## Search over biaxial strain in the (0001) plane for a chosen strain normal to the plane in ZrHfMo4N6 (P312)

The aim is to find the biaxial strain in the (0001) plane at which the strain normal to the plane of ZrHfMo4N6 (P312) reaches 0.3 %, to within 0.1 %. The strain normal to the plane is calculated with PET-OMAD-S in UPET 0.3.1. Calculations are available only at the following settings: -1, -0.5, +0.5 and +1 %.

The first setting tried is +1 %, and the value there is -0.6 %.

Because a crystal that is stretched in a plane usually gets thinner across it, a value that is too low points the search towards +0.5 %, where the result is -0.3 %.

A linear estimate based on the last two runs gives about -0.50 %. Taking the nearest available setting, -0.5 %, the result is 0.3 %.

This is within the tolerance, and the search ends after three runs.

All of the runs mentioned so far are collected below, in the sequence in which they were made.

```
strain (%)  normal strain (%)
1                        -0.6
0.5                      -0.3
-0.5                      0.3
```